Which pressure brings the lattice parameter a of AlB5P6 (P-62m) to a set value

The task is to find the pressure at which the lattice parameter a of AlB5P6 (P-62m) reaches 5.707 Å, within 0.003 Å. We answer it with PBE+D3(BJ) calculations in GPAW 26.7.0. Here the available settings are 0, 2, 4 and 6 GPa, and results exist for no others.

At 0 GPa, the first run gives a value of 5.765 Å. The result up to now is too high. It is known that pressure usually shortens the lattice parameters, so the setting should be changed in that sense, and we therefore try 2 GPa, obtaining 5.743 Å. A straight line through the last two runs reaches the target at about 5.3 GPa. The nearest available setting is 6 GPa, which gives 5.707 Å. That is close enough to the target, and the search is complete after three runs.